Aim: find the biaxial strain in the (0001) plane at which the minimum optical phonon frequency of YScGaN3 (P3m1) reaches 98.1 cm⁻¹, within 0.8 cm⁻¹. Calculations with PBE in VASP answer this. Only the settings -3, -2, -1 and 0 % can be computed.

The first run, at -2 %, gives 94.0 cm⁻¹.

The value is too low. One run does not show the direction. A second run at 0 % gives 82.0 cm⁻¹.

A straight line through the last two runs reaches the target at about -2.7 %. The nearest available setting is -3 %. It gives 97.6 cm⁻¹.

This matches 98.1 cm⁻¹ within the tolerance. The search stops after three runs.